Take Li4MgZnSiGeO8 (Pm). Which pressure gives it a minimum direct gap of 4.68 eV, to within 0.02 eV? We'll find out by running r2SCAN+D3(BJ) in the unnamed plane-wave code. We can't pick any setting we like. We can run at 0, 1.5, 3, 4.5 and 6 GPa, and only there.

We start at 3 GPa. That gives 4.83 eV. That's too high. One run doesn't tell us which way to go. So we try 6 GPa next. It gives 4.98 eV. Put a straight line through those two points. The target sits at roughly 0.0 GPa. We run 0 GPa, the nearest setting, and get 4.67 eV. That is within the tolerance. We stop here.

The table below lists every run so far, in order.

| pressure (GPa) | minimum direct gap (eV) |
|---|---|
| 3 | 4.83 |
| 6 | 4.98 |
| 0 | 4.67 |